# Finding a crystal with a chosen longitudinal speed of sound among elemental crystals

We want a crystal with a longitudinal speed of sound of 3.51 km/s, give or take 0.20 km/s, from a set of 16 elemental crystals. Each candidate gets its own PET-OMAD-S calculation in UPET. For reference, the table below gives the volume per atom of the candidates, taken from earlier calculations.

<table>
<tr><th>candidate</th><th>structure</th><th>volume per atom (Å³)</th></tr>
<tr><td>Ge</td><td>diamond</td><td>22.8</td></tr>
<tr><td>Ga</td><td>Cmce</td><td>19.1</td></tr>
<tr><td>Sn</td><td>Cmcm</td><td>37.6</td></tr>
<tr><td>Sb</td><td>Pm-3m</td><td>28.7</td></tr>
<tr><td>Zn</td><td>hcp</td><td>14.0</td></tr>
<tr><td>Rh</td><td>hcp</td><td>13.5</td></tr>
<tr><td>Te</td><td>P3_221</td><td>31.8</td></tr>
<tr><td>Rh</td><td>R-3m</td><td>13.5</td></tr>
<tr><td>Ti</td><td>P6/mmm</td><td>16.5</td></tr>
<tr><td>Tc</td><td>hcp</td><td>14.0</td></tr>
<tr><td>C</td><td>I4/mmm</td><td>5.9</td></tr>
<tr><td>Si</td><td>C2/m</td><td>20.8</td></tr>
<tr><td>Ge</td><td>I4/mmm</td><td>24.2</td></tr>
<tr><td>Y</td><td>hcp</td><td>31.3</td></tr>
<tr><td>Ge</td><td>R-3</td><td>20.4</td></tr>
<tr><td>Ta</td><td>bcc</td><td>17.7</td></tr>
</table>

We can use a trend seen before in elemental crystals: a larger volume per atom mostly comes with a lower longitudinal speed of sound. It points to the next candidate.

We start with Rh (hcp) and get 6.14 km/s.

That is above the target. A crystal with a larger volume per atom should help, so Ge (R-3) (20.4 Å³) is next, giving 4.26 km/s.

Drawing a straight line through the last two results, the target should lie near a volume per atom of 23.2 Å³. The closest remaining candidate is Ge (diamond) (22.8 Å³), which gave 4.70 km/s.

Ge (diamond) went the wrong way, which shows that the volume per atom alone does not settle it. Since the result is too high, we turn to Sb, which has a larger volume per atom (28.7 Å³). It gives 3.82 km/s.

The linear estimate is a volume per atom of about 30.8 Å³. Y, whose volume per atom is 31.3 Å³, comes nearest and gives 3.71 km/s.

Found it after five runs. The search ends.